## Screening crystals that contain iodine for density

Problem: find one of 12 crystals that contain iodine with a density of 4.223 g/cm³, allowing 0.100 g/cm³. Calculations use PET-OMAD-S in UPET 0.3.1, one candidate at a time.

The table lists the known mean atomic mass of every candidate.

```
candidate            structure  mean atomic mass (u)
Sr2IBr3                  P-6m2                    90
KGeI3         cubic perovskite                    98
K4HI3                    Pm-3m                    67
Cs4GeSnICl11                Cm                    69
Na4I3F                   Pm-3m                    61
Sr2BIN2                   R-3m                    57
Cs2AgSbI6               P4/mmm                   126
CuAgI2                    P3m1                   106
La2Mn2I                  P-6m2                   103
Ca6AsP2I3                 C2/m                    63
Cs2GeI5Br                 I4mm                   117
ZnHgPI                    Pmm2                   106
```

Among crystals that contain iodine, a higher mean atomic mass mostly goes with a higher density, according to earlier results. The search uses this rule.

The first run concerns K4HI3 and gives 2.777 g/cm³. The result falls short of the target. We therefore choose Sr2IBr3, whose mean atomic mass is higher (90 u), and obtain 3.148 g/cm³. This is too low, so a crystal with a higher mean atomic mass is tried next: CuAgI2, whose mean atomic mass is 106 u. It gives 5.939 g/cm³. Linear estimate from the last two points: a mean atomic mass of about 96 u. The closest remaining candidate is KGeI3, at 98 u, which gives 4.201 g/cm³. The condition is satisfied, and the search is complete after four runs.